For SrCaSn2O6 (Fm-3m), the aim is a lattice parameter a of 7.996 Å, within 0.007 Å, by adjusting the pressure. Each run is calculated with r2SCAN in VASP. Calculations are available only at 0, 2.5, 5 and 7.5 GPa.

At 0 GPa, the first run yields 8.091 Å. The value so far is too high. Since pressure usually shortens the lattice parameters, the next setting is 5 GPa, which gives 8.017 Å.

Drawn through the last two runs, a straight line meets the target at about 6.4 GPa. The next run is at 7.5 GPa, the nearest setting, and gives 7.983 Å. The search ends without a match. The settings 5 GPa and 7.5 GPa are neighbours whose results bracket the target of 7.996 Å, though both miss the tolerance. The closest result is that of 7.5 GPa, at 7.983 Å, and a linear estimate puts the target at about 6.5 GPa.